Goal: a band gap of 2.37 eV, to within 0.10 eV. The candidates are 12 crystals that contain tin. PBE calculations in Quantum ESPRESSO 7.5 are run for one at a time.

Below is the formation energy of each candidate, taken from earlier calculations.

```
candidate	structure	formation energy (eV/atom)
Rb2SrSnBr6	P2_1/c	-1.702
BaSrTiSnO6	F-43m	-2.636
GeSn3C2	Imm2	0.671
Cd3Pt2Sn	R3m	-0.316
NaLaSn2O6	P4/mmm	-2.045
Ba3Zr2SnO9	P4/mmm	-2.919
HfSi2SnO8	Immm	-2.392
InSn2N	P6_3/mmc	0.297
SnO2	P3_221	-1.250
ZnSnN2	R-3m	0.329
Cu2AgSn	F-43m	0.132
SrTiSnPbO6	R3m	-2.233
```

A rule from earlier results applies to crystals that contain tin. Those with a higher formation energy mostly have a smaller band gap. So the formation energy guides the choice.

1. We start with InSn2N. The result is 0.00 eV.
2. Below target, so the search turns to a lower formation energy. HfSi2SnO8 has −2.392 eV/atom and gives 2.30 eV.

That is close enough to 2.37 eV. The search ends after two runs.